Finding the strain along [110] under uniaxial stress at which ScAl3N4 (Pm-3m) has the required minimum direct gap

At which strain along [110] under uniaxial stress does the minimum direct gap of ScAl3N4 (Pm-3m) reach 3.28 eV, within 0.01 eV? This is answered with G0W0@PBE calculations in VASP 6.6.1. Before these calculations, all structures were relaxed with PBEsol. Calculations can be carried out only at the following settings: 0, +1, +2 and +3 %.

At +2 %, the first run gives 3.40 eV. The result lies above the target, but one run cannot tell which way to move. At 0 %, the second run gives 3.55 eV. Drawing a straight line through the last two results points to about +3.6 %. At +3 %, the nearest setting available, the result is 3.28 eV. That result lies within the tolerance, so the search stops here after three runs.